The task was to find which of 10 crystals of space group Cmmm had a Fermi velocity of 4.22 ×10⁵ m/s, within 0.10 ×10⁵ m/s. The Fermi velocity was calculated with LDA in ABINIT for one candidate at a time. All structures used here had first been relaxed with PBE. The table below gives the mean atomic mass of every candidate, which was known beforehand.

```
candidate  mean atomic mass (u)
NbW                         138
HfSi                        103
ZrSi                         60
WMo                         140
NbAl                         60
TaW                         182
TaAl                        104
ReW                         185
AlMo                         61
TiSi                         38
```

For crystals of space group Cmmm, earlier results had shown that the mean atomic mass and the Fermi velocity mostly rose together, with a higher mean atomic mass giving a higher Fermi velocity. We relied on this when choosing.

The search began with TaAl. Its Fermi velocity was calculated as 5.61 ×10⁵ m/s. Since the value was too high, the next candidate had a lower mean atomic mass. This was TiSi, with a mean atomic mass of 38 u, and it gave 4.26 ×10⁵ m/s. With this result close enough to 4.22 ×10⁵ m/s, the search among the crystals was complete.